There are 11 crystals of four elements to choose from. We look for one with a band gap of 2.75 eV, within 0.20 eV. The band gap is calculated with PBE+D3 in Quantum ESPRESSO, one candidate at a time. Structure relaxation was done separately, with PBE. Each candidate comes with a known mean atomic mass. Here are the values.

<table>
<tr><th>candidate</th><th>structure</th><th>mean atomic mass (u)</th></tr>
<tr><td>AlInCu2O4</td><td>P312</td><td>42</td></tr>
<tr><td>In6Sb2AsP3</td><td>P31m</td><td>92</td></tr>
<tr><td>Cs2Cd3As2Se</td><td>P6/mmm</td><td>104</td></tr>
<tr><td>RbAlGeO4</td><td>P6_3</td><td>36</td></tr>
<tr><td>Ca3Ag3BiP2</td><td>P-6</td><td>79</td></tr>
<tr><td>Na7AgB4O10</td><td>P1</td><td>21</td></tr>
<tr><td>Ca3Ag3AsP2</td><td>P-6</td><td>65</td></tr>
<tr><td>RbAgC2N2</td><td>R-3</td><td>41</td></tr>
<tr><td>MgIn2SbP</td><td>P6_3mc</td><td>81</td></tr>
<tr><td>LaAl2BiO6</td><td>I-42m</td><td>50</td></tr>
<tr><td>Na2LiBr2Cl</td><td>P3m1</td><td>41</td></tr>
</table>

Among crystals of four elements, a higher mean atomic mass mostly goes with a smaller band gap. This is known from earlier results. It guides the choice of candidates.

First comes In6Sb2AsP3. The calculated band gap is 0.00 eV. The result is below the target. The next candidate should have a lower mean atomic mass. We take LaAl2BiO6, whose mean atomic mass is 50 u. It gives 2.56 eV. This crystal meets the tolerance. The search ends after two runs.